This section searches 12 crystals of space group P1 for a crystal with a density of 3.47 g/cm³, allowing a deviation of 0.08 g/cm³. Calculations with rigid-ion Morse in LAMMPS are carried out for one candidate after another.

The table lists each candidate together with its mean atomic mass, which is already known.

```
candidate	mean atomic mass (u)
Ba4SiGe3O12	49.4
MgZn3Si2Ge2O12	30.7
Li4Si3GeO10	19.1
Li2Al2SiGe3O12	25.3
Ba4Si3GeO12	44.9
Mg4SiGe2SnO12	29.1
SiO2	20.0
Li2Al2Si3GeO12	20.8
Li2TiCoO4	23.1
TiSiSnO6	32.3
CaMgGe4O10	32.2
Li2Sc2SiGe3O12	27.1
```

For crystals of space group P1, earlier results show a general trend: where the mean atomic mass is higher, the density is mostly higher. This trend guides the choice.

For the first candidate, Li4Si3GeO10, the calculated density is 2.66 g/cm³. Since the result is below the target, a crystal with a higher mean atomic mass is chosen next. This is Li2Sc2SiGe3O12, whose mean atomic mass is 27.1 u, and its result is 3.74 g/cm³. Drawing a straight line through the two most recent results points to a mean atomic mass near 25.1 u. Among the crystals left, Li2Al2SiGe3O12, at 25.3 u, is nearest, and its result is 3.95 g/cm³. The calculation for Li2Al2SiGe3O12 does not follow the expected trend and takes the result further from the target. This indicates that more than the mean atomic mass is involved, and the search carries on. Because the last result is too high, the search moves to a crystal with a lower mean atomic mass, namely SiO2 (20.0 u). The result is 1.86 g/cm³. The last two results, joined by a straight line, indicate a mean atomic mass of about 24.1 u. The next candidate is therefore Li2TiCoO4, whose mean atomic mass of 23.1 u is closest, and the calculation gives 4.17 g/cm³. A straight line fitted to the previous two results reaches the target at a mean atomic mass of about 22.2 u. Of those not yet calculated, Li2Al2Si3GeO12 (20.8 u) comes nearest and yields 3.45 g/cm³. This is close enough to the target of 3.47 g/cm³, and the search among the crystals ends here.